## Matching a target mean nearest-neighbour distance within crystals of space group P3m1 that contain sulfur

Which of 10 crystals of space group P3m1 that contain sulfur has a mean nearest-neighbour distance of 2.7385 Å, within 0.0090 Å? Mean nearest-neighbour distance is calculated one candidate at a time with PBE in GPAW 26.7.0.

Candidates and their known mean atomic mass:

```
candidate      mean atomic mass (u)
Mg3HgSe2S2                    61.95
Zn4SeS3                       54.58
MnCd2SeS2                     70.47
Zn4Hg4Te3SeS4                103.37
Zn5CdTeS5                     60.60
CdPbS2                        95.93
Hg3Te2S                      148.17
CoPd3Te2S2                    87.19
Zn2CdHgS4                     71.50
CdHgS2                        94.28
```

Earlier results for crystals of space group P3m1 that contain sulfur show that those with a higher mean atomic mass mostly have a larger mean nearest-neighbour distance. This guides the choice.

First candidate: Zn2CdHgS4, mean nearest-neighbour distance 2.4318 Å.

The result is too low, so Hg3Te2S follows, its mean atomic mass higher at 148.17 u. Result 2.7356 Å.

This crystal meets the target of 2.7385 Å within tolerance. Search ends.